Which of the crystals of space group P3m1 that contain nitrogen has the wanted formation energy?

Out of 12 crystals of space group P3m1 that contain nitrogen, which one has a formation energy of 0.31 eV/atom (within 0.04 eV/atom)? To find out, we calculated the formation energy for the candidates one after the other, using PBEsol in Quantum ESPRESSO.

From earlier calculations we already know the volume per atom for every candidate. These values are shown here:

```
candidate  volume per atom (Å³)
HfCrCN                     9.98
GaIn2N3                   14.14
Nb2WCN2                   10.56
Al2InB3N6                  8.84
Ga6PN5                    12.61
CdSiN2                    12.05
ScGaIn2N4                 14.08
In6PN5                    16.78
ZnPbPN                    18.79
Al6PN5                    11.76
W3Mo5N8                    9.88
TaCrRu2N4                  9.76
```

Among crystals of space group P3m1 that contain nitrogen, earlier results show that a higher formation energy is mostly found where the volume per atom is larger. This guided our choice.

1. For TaCrRu2N4, our first candidate, we get a formation energy of −0.20 eV/atom.
2. Since this is too low, the next candidate should have a larger volume per atom. We chose ScGaIn2N4 (14.08 Å³) and got −0.56 eV/atom.
3. With ScGaIn2N4 the value moved the wrong way, even though the rule of thumb said otherwise. The volume per atom alone does not settle it, so we went on. With the result below the target, the search moved to ZnPbPN, whose volume per atom is larger at 18.79 Å³, and obtained 0.32 eV/atom.

That is close enough, so this is the one.